**Identification of a crystal with a given band gap among crystals that contain silicon**

The question is which of 9 crystals that contain silicon has a band gap of 3.14 eV, within 0.20 eV. The band gap is calculated for one candidate at a time with PBE+D3(BJ) in VASP 6.6.1. Before these calculations, the structures were relaxed with PBEsol.

Known values of the mean atomic mass for the candidates are as follows.

```
candidate   structure  mean atomic mass (u)
SiGe4SnN8          Pm                 39.24
SiGe2Sn           R3m                 73.01
SiO2           P6_222                 20.03
Cd2SiGeN4        P3m1                 47.70
La3Si7           Cmmm                 61.33
Si3GeO8            C2                 23.74
Cu2HgSiSe4        I-4                 83.96
Si3N4          P6_3/m                 20.04
SnSiO4         C222_1                 35.13
```

Among crystals that contain silicon, a higher mean atomic mass has mostly gone with a smaller band gap in earlier results, and the choice is made accordingly.

The first candidate is Cd2SiGeN4, whose band gap comes out as 0.00 eV. The result falls short of the target. The next candidate is therefore SiO2, whose mean atomic mass is lower at 20.03 u. Its result is 5.63 eV. Joining the two most recent results by a straight line indicates a mean atomic mass of about 32.27 u. Among those left, SnSiO4 (35.13 u) lies nearest and gives 3.06 eV. This crystal is therefore the one sought, and the search ends.